At which strain along [001] under uniaxial stress does the transverse strain of V5SiB2 (I4/mcm) reach -0.392 %, within 0.040 %? Calculations with PBEsol in VASP answer this. The runs are limited to -2, -1, +1 and +2 %.

At +1 %, the first run yields -0.198 %. The current value is too high. The next setting follows from physics, because a crystal that is stretched in one direction usually shrinks across it. We choose +2 %. It yields -0.388 %. The result lies within the tolerance. No further runs are needed.